### Searching sheets that contain tin for a wanted ionisation energy

Among 8 sheets that contain tin, we look for an ionisation energy of 4.819 eV. A deviation of up to 0.060 eV is accepted. Candidates are calculated one by one with LDA, using Quantum ESPRESSO.

From earlier calculations, the mean nearest-neighbour distance of each candidate is known:

```
candidate   mean nearest-neighbour distance (Å)
SnTe                                       2.88
PtSnSe4                                    2.52
SnSeS                                      2.60
SnSe2                                      2.69
SnS                                        2.67
SnSe                                       2.79
Sn2Se3S                                    2.63
Zr2PtSnSe8                                 2.56
```

Among sheets that contain tin, earlier results link mean nearest-neighbour distance and ionisation energy: those with a larger mean nearest-neighbour distance mostly have a lower ionisation energy. This helps us pick. We calculate PtSnSe4 first. It gives 5.580 eV. The result is above the target. Next: a crystal with a larger mean nearest-neighbour distance, namely Sn2Se3S (2.63 Å). Result: 6.219 eV. For Sn2Se3S, the value moved the wrong way. The mean nearest-neighbour distance alone does not decide the result. We continue. Since the result is too high, we choose a crystal with a larger mean nearest-neighbour distance. This is SnTe, at 2.88 Å. Its result is 4.098 eV. A straight line through the last two results reaches the target at a mean nearest-neighbour distance near 2.80 Å. The closest candidate still left is SnSe (2.79 Å), which gives 4.761 eV. So the search ends with this crystal, close enough to 4.819 eV.